This section searches for the strain along [110] under uniaxial stress at which LaRhAs (I4_1md) has a volume per atom of 22.14 Å³, within 0.02 Å³. The runs use r2SCAN in VASP. No values are stored for settings other than -1.5, 0, +1.5 and +3 %.

A first calculation at -1.5 % yields 21.91 Å³. The value so far is too low. Since stretching a crystal usually gives it more volume, the next run uses +1.5 %, which gives 22.14 Å³. This is within the tolerance, so the search ends here.